### Searching among crystals of space group Pm-3m for a given longitudinal speed of sound

Among 13 crystals of space group Pm-3m, the search is for a crystal with a longitudinal speed of sound of 5.6 km/s, within 0.2 km/s, and the candidates are taken one by one and calculated with HSE06 using the unnamed code. As a starting point, the table below collects the volume per atom of each candidate, as obtained in earlier calculations.

| candidate | volume per atom (Å³) |
|---|---|
| La3YO | 28.1 |
| HfV3C4 | 9.7 |
| Y3CdN | 22.5 |
| TaV3C4 | 9.4 |
| Cd3PbS4 | 21.9 |
| Ba3GaO | 32.2 |
| Y3MgO | 22.6 |
| HfTi3CN3 | 10.1 |
| Ti3AlC | 14.3 |
| Sc3ZnO | 16.5 |
| Al8CoNi3 | 14.9 |
| ZrV3C4 | 9.8 |
| TaNb3B4 | 12.0 |

Among crystals of space group Pm-3m, a larger volume per atom has mostly gone together with a lower longitudinal speed of sound in earlier results, which provides a guide for the search. The first candidate is Ti3AlC, and its longitudinal speed of sound is calculated to be 8.8 km/s. Because the value exceeds the target, La3YO is tried next, since its volume per atom of 28.1 Å³ is larger. It returns 3.8 km/s. A linear estimate from the two latest results gives a volume per atom of about 23.1 Å³ for the target, and Y3MgO, which at 22.6 Å³ comes nearest among the remaining crystals, gives 5.6 km/s. The search therefore ends with this crystal, which matches the target of 5.6 km/s after three runs.